The aim is to find the pressure that brings the mean nearest-neighbour distance of InAgO2 (R-3m) to 2.08 Å, with a tolerance of 0.01 Å. Runs were done with WC in SIESTA. The available settings are limited to 0, 5, 10 and 20 GPa.

The first run, at 20 GPa, gives 2.03 Å.

The value so far is too low. Since pressure usually brings the atoms closer together, the next run uses 5 GPa, which gives 2.08 Å. That lies within the tolerance, and no further runs were needed.